At which share of In replaced by Pb does the lattice parameter a of InN (wurtzite) reach 3.5956 Å, within 0.0020 Å? Calculations with r2SCAN in the unnamed code answer this. The choice of setting is limited to 0, 5.56, 12.5 and 25 %.

The calculation at 12.5 % comes first. It gives 3.5738 Å.

The value is below the target. The direction is not yet known. A second run at 25 % gives 3.5946 Å.

That is close enough. The search took two runs.